Which of these 10 crystals of space group C2/m has a formation energy of -2.3243 eV/atom, within 0.0700 eV/atom? We calculate the formation energy with r2SCAN in VASP 6.6.1, one candidate at a time. Here are the candidates together with their known mean atomic mass.

```json
[
  {"candidate": "LaCO", "mean atomic mass (u)": 56},
  {"candidate": "Sc8TeSe7", "mean atomic mass (u)": 65},
  {"candidate": "Sn2Pb3S5", "mean atomic mass (u)": 102},
  {"candidate": "Zr3HfS8", "mean atomic mass (u)": 59},
  {"candidate": "Mg4Zn2CdO7", "mean atomic mass (u)": 32},
  {"candidate": "YCN", "mean atomic mass (u)": 38},
  {"candidate": "HgSn5Se6", "mean atomic mass (u)": 106},
  {"candidate": "V2CdO6", "mean atomic mass (u)": 34},
  {"candidate": "Ta3AlC4", "mean atomic mass (u)": 77},
  {"candidate": "TiRuBi2O6", "mean atomic mass (u)": 66}
]
```

Among crystals of space group C2/m, a higher mean atomic mass has mostly gone with a higher formation energy in earlier results. This tells us where to look first.

1. The search starts at Sc8TeSe7, and the formation energy we obtain is -1.7524 eV/atom.
2. Too high. We therefore choose YCN, with a lower mean atomic mass of 38 u, and obtain -0.7894 eV/atom.
3. Here the rule of thumb fails: YCN takes us further from the target. The mean atomic mass alone does not decide the result, but we continue. To bring the result down, we pick a crystal with a lower mean atomic mass, namely Mg4Zn2CdO7 at 32 u. The calculation gives -2.3111 eV/atom.

Mg4Zn2CdO7 meets the target with -2.3111 eV/atom, after three runs.